The question to be answered is at which biaxial strain in the (100) plane the volume per atom of ZrS (P4/nmm) reaches 18.12 Å³, within 0.03 Å³. It is answered by calculations with r2SCAN in GPAW. Calculations can be carried out at the following settings only: -1, 0, +1 and +2 %.

The first run, at -1 %, gives 17.78 Å³. It is known that stretching a crystal usually gives it more volume. With the current value too low, the setting is therefore moved to 0 %, and 17.96 Å³ is obtained. The linear estimate from the last two runs is about +0.9 %. Since +1 % is the nearest available setting, it is chosen, and it gives 18.13 Å³. The required value, 18.12 Å³, is reproduced within the tolerance, and the search is concluded.